Calculations with SIESTA at the PBE level were used to find the pressure for which the mean nearest-neighbour distance of Mg2SiO4 (I4/mmm) lies within 0.0010 Å of 1.8049 Å. I could run the calculations only at the following settings: 0, 2.5, 5 and 10 GPa.

At 2.5 GPa, the first calculation yielded 1.8253 Å.

It is known that pressure usually brings the atoms closer together. Because the current value was too high, this pointed to 5 GPa as the next setting, and the run there gave 1.8181 Å.

According to a linear estimate, the target lies at about 9.6 GPa. The run at 10 GPa, as close to this as the settings allow, gave 1.8051 Å.

The result meets the target of 1.8049 Å within the tolerance, which ended the search after three runs.

The runs described above are listed below in the order in which I carried them out.

```
pressure (GPa)  mean nearest-neighbour distance (Å)
2.5                                          1.8253
5                                            1.8181
10                                           1.8051
```